We search 10 selenium-doped crystals for a substitution energy of 3.4 eV within 0.2 eV, running r2SCAN in the unnamed code for one candidate after another. The table lists the distance to the site's neighbours of each candidate, taken from earlier calculations.

```
candidate,crystal structure,defect,mean distance to neighbours (Å)
Ge,P4_32_12,"Se-doped, cell of 48 atoms",2.631
ZnWO4,P2/c,"Se-doped, cell of 24 atoms",2.357
PbS,rock salt,"Se-doped, cell of 32 atoms",3.039
Zn2BiSbO6,R-3,"Se-doped, cell of 30 atoms",2.590
Sc2S3,Fddd,"Se-doped, cell of 40 atoms",2.674
Ru2PS2Br,P2_1,"Se-doped, cell of 24 atoms",2.482
Ga2PN,P3m1,"Se-doped, cell of 36 atoms",2.425
MgZn3O4,P3m1,"Se-doped, cell of 32 atoms",2.339
MgCN2,R-3m,"Se-doped, cell of 64 atoms",1.721
SiC,P6_3mc,"Se-doped, cell of 48 atoms",2.066
```

The choice of candidate follows a trend seen in earlier results for selenium-doped crystals: a larger distance to the site's neighbours mostly comes with a lower substitution energy.

The first candidate is Se-doped PbS, with a substitution energy of 0.1 eV.

The value falls short. Se-doped Zn2BiSbO6, with a smaller distance to the site's neighbours of 2.590 Å, is tried next and gives 2.6 eV.

A straight line through the last two results puts the target at a distance to the site's neighbours of about 2.446 Å. Of the remaining candidates, Se-doped Ga2PN comes nearest (2.425 Å) and gives 0.0 eV.

Contrary to the rule of thumb, Se-doped Ga2PN moved the result away from the target. The distance to the site's neighbours alone does not decide. Since the value is too low, we choose Se-doped SiC, whose distance to the site's neighbours is smaller at 2.066 Å. The result is 6.4 eV.

Joining the last two results by a straight line gives a distance to the site's neighbours of about 2.234 Å. Se-doped MgZn3O4, with 2.339 Å, is nearest among those left and yields 3.3 eV.

It is the crystal that was looked for, found after five runs.